# Matching a required maximum zone-centre phonon frequency without LO shift within crystals of the Cu3Au type

Which of 9 crystals of the Cu3Au type has a maximum zone-centre phonon frequency without LO shift of 123.8 cm⁻¹, within 8.0 cm⁻¹? The maximum zone-centre phonon frequency without LO shift is calculated with LDA in Quantum ESPRESSO 7.5, one candidate at a time. Earlier calculations give the mean nearest-neighbour distance for each candidate, as follows.

| candidate | mean nearest-neighbour distance (Å) |
|---|---|
| ZrAl3 | 2.8547 |
| AgMo3 | 2.7717 |
| Mg3P | 2.9392 |
| NiMo3 | 2.6875 |
| ZrHg3 | 3.0552 |
| CaPb3 | 3.3895 |
| ZrIr3 | 2.7651 |
| BaPb3 | 3.5118 |
| ScAl3 | 2.8491 |

For crystals of the Cu3Au type, earlier results link a larger mean nearest-neighbour distance to a lower maximum zone-centre phonon frequency without LO shift in most cases. The choice follows this rule.

Starting with ZrHg3 gives a maximum zone-centre phonon frequency without LO shift of 140.8 cm⁻¹. Too high. Next is a crystal with a larger mean nearest-neighbour distance: CaPb3, at 3.3895 Å. It gives 158.0 cm⁻¹. The result for CaPb3 moved away from the target, against the rule of thumb, so mean nearest-neighbour distance is not all that counts. BaPb3 follows, chosen for its larger mean nearest-neighbour distance of 3.5118 Å. Result: 118.5 cm⁻¹. This is within the tolerance, and the search stops at this crystal after three runs.